**Picking a crystal by density of states near the Fermi level from among films that contain tungsten**

Let's find a crystal among 11 films that contain tungsten whose density of states near the Fermi level is 0.627 states/eV per atom, within 0.020 states/eV per atom. We run VASP with PBE on one candidate at a time. Here is the mean nearest-neighbour distance for each candidate, known from earlier calculations:

```json
[
  {"candidate": "ReW(010)", "crystal structure": "–", "film": "9 Å, Re at the surface", "mean nearest-neighbour distance (Å)": 2.6624},
  {"candidate": "TaW(010)", "crystal structure": "Imma", "film": "9.1 Å", "mean nearest-neighbour distance (Å)": 2.7307},
  {"candidate": "Nb2W3(110)", "crystal structure": "–", "film": "11 Å, Nb at the surface", "mean nearest-neighbour distance (Å)": 2.7521},
  {"candidate": "NbWMo(010)", "crystal structure": "–", "film": "9 Å, Mo at the surface", "mean nearest-neighbour distance (Å)": 2.7243},
  {"candidate": "Rh3W(0001)", "crystal structure": "P6_3/mmc", "film": "8.8 Å", "mean nearest-neighbour distance (Å)": 2.5987},
  {"candidate": "WMo2N3(11-20)", "crystal structure": "–", "film": "9 Å, W at the surface", "mean nearest-neighbour distance (Å)": 2.1223},
  {"candidate": "W3Si5Ge(010)", "crystal structure": "Fmm2", "film": "20.7 Å", "mean nearest-neighbour distance (Å)": 2.5744},
  {"candidate": "W2MoSi6(010)", "crystal structure": "Immm", "film": "7.9 Å", "mean nearest-neighbour distance (Å)": 2.5503},
  {"candidate": "W3P2N(100)", "crystal structure": "–", "film": "9 Å, N at the surface", "mean nearest-neighbour distance (Å)": 2.2304},
  {"candidate": "W3Mo2Si10(001)", "crystal structure": "Fmmm", "film": "11.4 Å", "mean nearest-neighbour distance (Å)": 2.5502},
  {"candidate": "NbW2(010)", "crystal structure": "Fmmm", "film": "4.6 Å", "mean nearest-neighbour distance (Å)": 2.6372}
]
```

Among films that contain tungsten, earlier results show that a larger mean nearest-neighbour distance mostly comes with a higher density of states near the Fermi level. This guides which candidate we try next.

We start with ReW(010), and its density of states near the Fermi level comes out as 1.092 states/eV per atom. The result exceeds the target. The next choice, W3P2N(100), has a smaller mean nearest-neighbour distance of 2.2304 Å and gives 0.618 states/eV per atom. This is the one, so we stop the search here.